There are 10 crystals of space group Imma to choose from, and the aim is a bulk modulus of 259 GPa, within 6 GPa. Each candidate's bulk modulus is computed separately at the MACE-MPA-0 level in MACE. The volume per atom of every candidate is already known from previous calculations. The values are as follows.

```
candidate,volume per atom (Å³)
AlInO3,10.29
HfSnS4,23.94
ZrSnS4,24.26
ZnCdSnO4,13.32
MnFeCoS4,15.05
Y2NbBiO7,14.31
AlCuPt,13.68
FeCoB2,7.76
TiSnS4,22.18
ReSnS4,21.82
```

In earlier results for crystals of space group Imma, the volumes per atom and bulk moduli have mostly moved in opposite directions, a larger volume per atom usually meaning a lower bulk modulus. The selection follows this pattern.

The calculation for AlInO3, the first candidate, yields 179 GPa. The value lies below the target, and FeCoB2, whose volume per atom of 7.76 Å³ is smaller, is tried next. The result is 261 GPa. As the value lies within the tolerance of the target, this crystal is the one sought, found after two runs.